RuMo (WC type): the biaxial strain in the (0001) plane for a given minimum optical phonon frequency

The question is which biaxial strain in the (0001) plane brings the minimum optical phonon frequency of RuMo (WC type) to 114 cm⁻¹ within 4 cm⁻¹. It is answered by runs with MACE-MPA-0 in MACE 0.3.16. Results can be obtained at -3.6, -2.4, -1.2 and 0 % only.

The search starts at 0 %. The result is 88 cm⁻¹. The first run used a setting at one end of the range. Its value was too low. Only settings on one side remain. The next run uses -1.2 %. It gives 104 cm⁻¹. A straight line through the last two runs reaches the target near -1.9 %. The nearest available setting is -2.4 %, which gives 125 cm⁻¹. The results for -2.4 % and -1.2 % lie on either side of 114 cm⁻¹. These are neighbouring settings. Neither falls within the tolerance. The closer result comes from -1.2 %: 104 cm⁻¹. A straight line between them would reach 114 cm⁻¹ near -1.8 %.